To identify which of 12 crystals of space group R3 that contain silicon reaches a formation energy of −0.632 eV/atom, within 0.060 eV/atom, the candidates are calculated in turn with MACE-MPA-0 in MACE. The mean nearest-neighbour distance of each candidate is known from earlier calculations and is listed below.

```
candidate   mean nearest-neighbour distance (Å)
Cr3ReSi4                                   2.37
HfZn2SiO6                                  1.88
Ru8Si7Ge                                   2.41
Zr3Si3N8                                   1.81
Pt4SiGe3                                   2.51
Si5Ge2SnC4                                 2.02
Co6NiPtSi8                                 2.32
Cu2SiGeO6                                  1.86
Ni3IrSi4                                   2.37
Co3WSi3Ge                                  2.36
Co3RhSi4                                   2.34
ZnSiBi2O6                                  1.96
```

It is known from earlier results for crystals of space group R3 that contain silicon that the formation energy is mostly higher when the mean nearest-neighbour distance is larger. The search is directed accordingly. As the first candidate, HfZn2SiO6 is calculated, and its formation energy comes out as −2.488 eV/atom. Too low a value is obtained, so the search moves to a larger mean nearest-neighbour distance. For Pt4SiGe3, with 2.51 Å, the result is −0.372 eV/atom. A straight line through the last two results places the target at a mean nearest-neighbour distance of about 2.43 Å. Of the remaining candidates, Ru8Si7Ge comes nearest (2.41 Å) and gives −0.607 eV/atom. With −0.607 eV/atom, Ru8Si7Ge lies within the tolerance, and the search is completed after three runs.